Calculations with r2SCAN in VASP are used to find the biaxial strain in the (0001) plane at which Pb2TeSe (R-3m) has a strain normal to the plane of -1.09 %, within 0.10 %. Calculations can be performed at -1, -0.5, +0.5 and +1 % only.

A first calculation at +0.5 % gives -0.53 %. +1 % is chosen next because the value is too high and a crystal that is stretched in a plane usually gets thinner across it. The calculation returns -1.05 %. This is within the tolerance of the target, and the search ends after two runs.